Goal: a mean nearest-neighbour distance of 2.42 Å ± 0.04 Å among 14 crystals of space group Pa-3. Candidates are calculated one by one (LAK, VASP). Known mean atomic mass of each candidate:

```
candidate	mean atomic mass (u)
AlAs	51
OsS2	85
TlHO2	59
SnO2	50
PbO2	80
ScHO2	19
AlHO2	15
SiO2	20
MgO2	19
PtN2	74
OsSe2	116
MgH2	9
OsTe2	148
InHO2	37
```

Among crystals of space group Pa-3, a higher mean atomic mass has mostly gone with a larger mean nearest-neighbour distance in earlier results, and the choice follows this.

The first candidate is MgH2, with a mean nearest-neighbour distance of 1.96 Å. Too low, hence AlAs, with mean atomic mass 51 u, which is higher. It gives 2.42 Å. The answer is AlAs, at 2.42 Å, found in two runs.